Among 9 crystals of space group P4/mmm, one with a maximum zone-centre phonon frequency without LO shift of 188.8 cm⁻¹, within 20.0 cm⁻¹, is sought. Candidates are calculated one at a time with PET-MAD-S 1.6+D3(BJ) in UPET 0.3.1. The table gives the mean atomic mass, already known, for every candidate.

| candidate | mean atomic mass (u) |
|---|---|
| Rb5PF2 | 62.04 |
| BaCaTi2O6 | 36.91 |
| YAlN2 | 35.98 |
| CaAg2H2Cl2 | 46.96 |
| Rb2MgZnF6 | 37.46 |
| Li2MgCdF6 | 26.46 |
| ScAlN2 | 24.99 |
| Rb4SrSe2F2 | 69.49 |
| SrCaSbI | 94.09 |

The choice is guided by earlier results for crystals of space group P4/mmm: where the mean atomic mass is higher, the maximum zone-centre phonon frequency without LO shift is mostly lower. For BaCaTi2O6, the first candidate, the maximum zone-centre phonon frequency without LO shift is 780.1 cm⁻¹. This is too high, so a crystal with a higher mean atomic mass comes next: Rb4SrSe2F2, with 69.49 u. It gives 258.4 cm⁻¹. Since the value is too high, the search moves to a higher mean atomic mass: SrCaSbI (94.09 u), giving 177.9 cm⁻¹. The result is within the tolerance, and this crystal is the one sought.